We search 13 point defects in crystals that contain mercury for one with a change in volume per atom of -2.869 %, within 0.100 %. One candidate at a time is calculated with r2SCAN+D3(BJ) in the unnamed code.

Before choosing, we collect what is already known. Earlier calculations provide the distance to the site's neighbours for each candidate:

```
candidate     crystal structure                                                                defect  mean distance to neighbours (Å)
Mg3ZnHg2S6                 P3m1                                            Li-doped, cell of 36 atoms                            2.383
Cd3Hg3Te4Se2                 Cm                                            Au-doped, cell of 24 atoms                            2.695
InHgAsSe                    R3m                                            Cd-doped, cell of 28 atoms                            2.616
Zn5HgSeS5                  P3m1                                            Te-doped, cell of 48 atoms                            2.552
Cu2HgSnTe4                I-42m                                            Li-doped, cell of 40 atoms                            2.710
Hg3Bi2S2Cl8                C2/m                                                              16.7% Pb                            2.827
CdHg3Te4                   Pmm2                                            Ga-doped, cell of 32 atoms                            2.679
HgO                        Pnma                                            Al-doped, cell of 32 atoms                            1.784
InHg                       R-3m  Sn-doped, +2.4% biaxial strain in the (0001) plane, cell of 32 atoms                            3.025
MgHg3Te4                  I-42m                                            Cd-doped, cell of 32 atoms                            2.821
CdHg2Te2Se                 P3m1                                            Br-doped, cell of 24 atoms                            3.021
BeCdHgSe3                  P3m1                                            Au-doped, cell of 24 atoms                            2.562
HgS                 zinc blende                                            Ag-doped, cell of 54 atoms                            2.497
```

For point defects in crystals that contain mercury, earlier results give a useful rule: when the distance to the site's neighbours is larger, the change in volume per atom is mostly larger too. The choice below follows this rule.

We start with Li-doped Mg3ZnHg2S6, which gives -1.781 %.

To lower the result, we choose a smaller distance to the site's neighbours. The candidate Al-doped HgO (1.784 Å) gives -2.871 %.

No further crystals need to be checked, because this result is within the tolerance. This crystal is the one that was looked for.